We seek the biaxial strain in the (11-20) plane at which Cd4Hg2Se5S (P3m1) attains a volume per atom of 28.735 Å³ to within 0.030 Å³, determining it through PBE+D3(BJ) calculations in VASP. In practice this question can only be addressed at -0.8, 0, +0.8 and +1.6 %, since these are the only settings at which runs are possible.

The opening run is made at 0 % and returns 28.376 Å³. The result so far was too low, and since stretching a crystal usually gives it more volume, the next run used +1.6 %, which gave 28.737 Å³. This lies within the tolerance, and the search ended there.